Using Quantum ESPRESSO with PBEsol, several runs were made to find the biaxial strain in the (0001) plane at which Li2HfMoO6 (R3) has a density of 5.943 g/cm³, allowing a difference of 0.020 g/cm³. No settings other than -1.6, -0.8, 0, +0.8 and +1.6 % can be used in the calculations.

The first run, at 0 %, gives 5.770 g/cm³. Because stretching a crystal usually lowers its density, and the value at this point is too low, it makes sense to move to -0.8 %. This run gave 5.851 g/cm³.

A straight line through the last two runs reaches the target at about -1.71 %. The nearest setting available is -1.6 %, which gives 5.933 g/cm³. With this value inside the tolerance, the search is finished.

The following table gathers every run from this section, listed in the order they were made.

| strain (%) | density (g/cm³) |
|---|---|
| 0 | 5.770 |
| -0.8 | 5.851 |
| -1.6 | 5.933 |